Among 12 crystals that contain vanadium, which one reaches a formation energy of -0.485 eV/atom within 0.030 eV/atom? The formation energy is calculated for a single candidate at a time, using PET-OMAD-S in UPET.

The table below gives the mean nearest-neighbour distance for each candidate, as obtained in earlier calculations.

| candidate | structure | mean nearest-neighbour distance (Å) |
|---|---|---|
| TiVW2N2 | Imm2 | 2.0259 |
| ScVGaAs | Pmn2_1 | 2.5462 |
| V3As | Pm-3n | 2.4073 |
| Ta3VC4 | P2_1/m | 2.1528 |
| V3Al | Pm-3n | 2.4459 |
| Ta2Nb3VC6 | C2/m | 2.1643 |
| V2H | C2/m | 1.7769 |
| V3Au | Cu3Au type | 2.6998 |
| VWSi4 | P4/mmm | 2.5375 |
| V2Mo | I4/mmm | 2.6005 |
| Ta3NbV2N6 | P321 | 2.0516 |
| VRu | CsCl type | 2.5717 |

Previous results for crystals that contain vanadium point to a simple trend, in which those with a larger mean nearest-neighbour distance mostly also have a higher formation energy. The choice of candidates follows this trend.

For the first candidate, Ta3NbV2N6, the calculation gives -1.238 eV/atom. That is too low, so next comes a crystal with a larger mean nearest-neighbour distance: V3Au, whose mean nearest-neighbour distance is 2.6998 Å. It gives 0.035 eV/atom. The straight line through the last two results meets the target at a mean nearest-neighbour distance of about 2.4350 Å, so V3Al, with 2.4459 Å, comes next. It gives -0.123 eV/atom. To bring the result down, we choose Ta2Nb3VC6, whose mean nearest-neighbour distance is smaller at 2.1643 Å. The calculation gives -0.611 eV/atom. The result is below the target, so we pick a crystal with a larger mean nearest-neighbour distance. V3As, at 2.4073 Å, gives -0.493 eV/atom. With this result inside the tolerance, the search has found its crystal after five runs.